Which of 8 crystals of space group P3m1 has an effective electron mass of 0.08 mₑ? A deviation of up to 0.01 mₑ is accepted. The effective electron mass is computed with WC in PySCF 2.15.1, for one crystal after another. Structure relaxation was done in a separate step with PBEsol. Earlier calculations provide the starting data. The table lists the minimum direct gap for each candidate.

| candidate | minimum direct gap (eV) |
|---|---|
| InAlSb2 | 0.455 |
| SiC | 2.864 |
| Zn2TeSe | 0.398 |
| Si4SnC5 | 2.393 |
| Al3Sb2As | 0.391 |
| Zn2SeS | 1.274 |
| LuScO3 | 3.906 |
| Cd2SeS | 0.538 |

Earlier results for crystals of space group P3m1 show that those with a larger minimum direct gap mostly have a larger effective electron mass. This guides the choice of candidates.

The first calculation is for Si4SnC5. The effective electron mass is 0.38 mₑ.

The value exceeds the target. A crystal with a smaller minimum direct gap is chosen next: Zn2SeS, at 1.274 eV. It gives 0.12 mₑ.

Since the value is too high, the next crystal needs a smaller minimum direct gap. InAlSb2 has a minimum direct gap of 0.455 eV. Its calculated value is 0.04 mₑ.

From the two latest results, a linear estimate puts the target at a minimum direct gap of 0.865 eV. The next candidate is Cd2SeS, whose minimum direct gap is 0.538 eV. The calculation gives 0.07 mₑ.

The sought crystal has been found. No further candidates are checked.